A worked search: the effective hole mass of crystals that contain aluminium

Which of 12 crystals that contain aluminium had an effective hole mass of 1.015 mₑ, within 0.030 mₑ? To find out, we calculated the effective hole mass of one candidate at a time, using rev-vdW-DF2 in VASP 6.6.1. Earlier calculations had given us the band gap for each candidate. The table below lists them.

```
candidate    structure  band gap (eV)
AlIn7S8             Cm           0.86
AlGeTe3          P-31m           0.86
Al8Te2Se3S3         Cm           1.12
AlGa4InN6         P3m1           0.86
AlGaB2N4         P-6m2           1.31
AlCl3             C2/m           5.01
Al3InSe4            Cm           1.12
AlPN2             C2/m           1.25
AlB3AsN3          Imm2           1.02
Al5In3Se8           Cm           1.12
Mg2Al2Te2S3      P-3m1           2.07
AlBN2             Aem2           2.26
```

We used a trend seen in earlier results for crystals that contain aluminium: those with a larger band gap mostly had a larger effective hole mass. This guided which candidate we picked. We began with AlGaB2N4 and obtained an effective hole mass of 0.541 mₑ. Since the value was too low, the next candidate needed a larger band gap. We took AlBN2 (2.26 eV), which gave 1.000 mₑ. This was the crystal we had been looking for, so the search stopped here.